The task is to find, among 10 crystals of space group C2/c, one with a formation energy of -0.50 eV/atom, give or take 0.08 eV/atom. Each candidate is calculated in turn with MACE-MPA-0 in MACE.

The following table shows the mean nearest-neighbour distance of each candidate. These values come from earlier calculations.

```
candidate,mean nearest-neighbour distance (Å)
K2GeO3,2.064
MgSi2SnO6,1.753
Pb3TeSe2,3.124
NaGaSi2O6,1.741
Ag2PbO2,2.159
Li2PdO2,2.003
MgH2SeO5,1.488
Ni2Pd,2.546
NaLiAg2O2,2.116
Mg3ZnO4,2.124
```

Earlier results for crystals of space group C2/c show a pattern. Those with a larger mean nearest-neighbour distance mostly have a higher formation energy. That helps steer the search.

The first candidate is K2GeO3. Its formation energy comes out at -1.73 eV/atom. The result falls short. We turn to a crystal with a larger mean nearest-neighbour distance: Pb3TeSe2, at 3.124 Å. Its result is -0.51 eV/atom. This crystal matches -0.50 eV/atom closely enough. The search is over.